Target: a mean nearest-neighbour distance of 2.8621 Å for InAlSb2 (Cm), within 0.0004 Å, set by biaxial strain in the (100) plane. Runs use PBE in VASP 6.6.1. Settings other than -1, -0.5, 0, +0.5 and +1 % are not available.

The first run, at 0 %, gives 2.8602 Å.

With the value too low and given that stretching a crystal usually moves its atoms apart, the next run uses +1 %. It gives 2.8639 Å.

The last two runs, joined by a straight line, reach the target at about +0.51 %. The run at +0.5 %, the nearest setting, yields 2.8624 Å.

The target 2.8621 Å is met within the tolerance, which ends the search after three runs.

The table lists every run above in the order in which it was made.

```
strain (%)	mean nearest-neighbour distance (Å)
0	2.8602
1	2.8639
0.5	2.8624
```